The task is to determine the biaxial strain in the (100) plane at which the strain normal to the plane of Si3Sn2 (Imm2) reaches 0.9 %, within 0.1 %. This is addressed by calculations with GFN1-xTB in tblite. Calculations are available only at the following settings: -1, -0.5, +0.5 and +1 %.

The search begins at -0.5 %, which gives 0.4 %.

With the result too low, the next setting is chosen on the side indicated by physics: a crystal that is stretched in a plane usually gets thinner across it. The run at -1 % returns 0.9 %. The result is close enough to the target, and the search stops after two runs.